# The biaxial strain in its plane needed for a target minimum direct gap in WSeS (single layer)

Goal: find the biaxial strain in its plane that brings the minimum direct gap of WSeS (single layer) to 2.25 eV, give or take 0.03 eV. Method: GFN1-xTB, code: tblite 0.8.0. Only -1.6, -0.8, 0, +0.8 and +1.6 % are available as settings for a run.

Starting point: 0 %, which gives 2.10 eV. That is too low, and a single run does not tell us which way to go, so we make a second run at +0.8 %. It gives 1.97 eV. A linear estimate from the last two runs points to about -0.92 %. We run at the closest available setting, -0.8 %, and get 2.24 eV. This is within the tolerance, and the search is complete after three runs.